**Which of the crystals that contain hafnium has the wanted effective electron mass**

This entry searches 9 crystals that contain hafnium for one with an effective electron mass of 0.233 mₑ, within 0.020 mₑ. Each candidate is calculated in turn with PBEsol+U in VASP 6.6.1. The crystal structures were relaxed with PBEsol before these calculations.

The band gap of each candidate comes from earlier calculations and is collected in the following table.

| candidate | structure | band gap (eV) |
|---|---|---|
| Zr2HfTiS8 | P-42m | 0.7 |
| HfO2 | P4_2/mnm | 3.8 |
| SrCaHf2O6 | P4/mmm | 3.6 |
| Sr2HfTiO6 | P4/mbm | 2.5 |
| Sr2HfTiO6 | Pmm2 | 2.8 |
| Ba2HfPbO6 | P4/mmm | 0.5 |
| HfGeO4 | P-4m2 | 1.0 |
| Sr2HfTiO6 | P4/mcc | 3.1 |
| Zr2HfTiSe8 | P-42m | 0.3 |

Among crystals that contain hafnium, a larger band gap has mostly gone with a larger effective electron mass in earlier results. That is a useful guide for picking the next candidate.

The first candidate is Sr2HfTiO6 (P4/mbm), and its effective electron mass comes out as 0.725 mₑ. That is too high, so the next candidate has a smaller band gap: HfGeO4, with 1.0 eV. It gives 0.243 mₑ. This is the crystal that was being looked for, so the search ends here.